Calculations with MACE-MPA-0 in MACE 0.3.16 were used to find at which thickness of a film with (100) faces the surface energy of LiCoAs (P4/nmm) came to 1.153 J/m², within 0.005 J/m². Runs were possible only at 3.8, 5.6, 7.5 and 9.4 Å.

The starting point was 5.6 Å, where the value came out as 1.087 J/m². Since the result was too low and a single run did not show the direction, 7.5 Å was tried next. The value there was 1.063 J/m².

Since the value had moved away from the target, the next setting was 3.8 Å, in the other direction. It gave 1.154 J/m². Since this lay within the tolerance, the search was complete.